This search looks for the biaxial strain in the (0001) plane that brings the strain normal to the plane of SiC (P6_3mc) to 1.05 % (tolerance 0.10 %). Calculations use Vashishta in LAMMPS 22 Jul 2025. The available settings are limited to -1.5, -0.75, +0.75 and +1.5 %, and the answer must be sought among these.

First run at −0.75 %: 0.50 %. −1.5 % is the next setting to try, since the current value is too low and a crystal that is stretched in a plane usually gets thinner across it. It comes out at 1.00 %. This falls within the tolerance of the target, and the search ends after two runs.